The question is at which biaxial strain in the (001) plane the volume per atom of NbFePb2O6 (P4/mmm) reaches 13.088 Å³, within 0.020 Å³. Calculations with r2SCAN in VASP 6.6.1 are used to answer it. Only the settings -1.6, -0.8, 0, +0.8 and +1.6 % were available for the calculations.

The series began at 0 %, with a result of 12.842 Å³. Since the value so far is too low and stretching a crystal usually gives it more volume, the search continued with +0.8 %. This run gave 12.958 Å³.

A straight line through the last two runs reaches the target at about +1.70 %. The nearest available setting, +1.6 %, gave 13.079 Å³. This result falls within the accepted tolerance around the target of 13.088 Å³. No further setting was tested.